# A target volume per atom for Ni2Cu3AgSn2 (R3m) and the pressure that yields it

At which pressure does the volume per atom of Ni2Cu3AgSn2 (R3m) reach 13.944 Å³, within 0.050 Å³? We answer this with calculations using PBE in SIESTA 5.4.2. Only a fixed set of settings is available. These are 0, 2.5, 5 and 10 GPa.

We start at 0 GPa. The result is 14.936 Å³. So far the result is too high. Since pressure lowers the volume per atom, we move to 2.5 GPa. The result is 14.656 Å³. Draw a straight line through the last two results. It meets the target near 8.9 GPa. The closest setting we can use is 10 GPa, which gives 13.964 Å³. The result agrees with 13.944 Å³ within the tolerance. The search ends after three runs.